# Selecting from crystals that contain phosphorus by Fermi velocity

We search among 11 crystals that contain phosphorus for one with a Fermi velocity of 3.97 ×10⁵ m/s within 0.20 ×10⁵ m/s, computing one candidate at a time with LDA in VASP. We take the mean nearest-neighbour distance of each candidate from earlier calculations and collect it in the table below.

| candidate | mean nearest-neighbour distance (Å) |
|---|---|
| In2SbP (R-3m) | 2.79 |
| CoNiP2 (P4/mmm) | 2.40 |
| Al2SbP (R-3m) | 2.60 |
| TaNbP2 (P3m1) | 2.39 |
| PdPTe (Cm) | 2.46 |
| CdPbPF (P-6m2) | 2.46 |
| MoP (WC type) | 2.43 |
| Ca2P (R-3m) | 2.78 |
| GaP (NiAs type) | 2.54 |
| Al2AsP (R-3m) | 2.54 |
| MoP (I4_1md) | 2.43 |

For crystals that contain phosphorus, earlier results link a larger mean nearest-neighbour distance with a higher Fermi velocity in most cases. The next choice relies on this. For GaP, the first candidate, we obtain a Fermi velocity of 7.74 ×10⁵ m/s. This is too high, so we take a crystal with a smaller mean nearest-neighbour distance next: TaNbP2, whose mean nearest-neighbour distance is 2.39 Å. It gives 2.27 ×10⁵ m/s. To raise the result, we pick PdPTe, whose mean nearest-neighbour distance is larger at 2.46 Å. The calculation gives 7.55 ×10⁵ m/s. A straight line through the last two results puts the target at a mean nearest-neighbour distance of about 2.41 Å. Among the remaining candidates CoNiP2 comes nearest (2.40 Å), and it gives 3.95 ×10⁵ m/s. This crystal is the one the search looks for, and the search ends after four runs.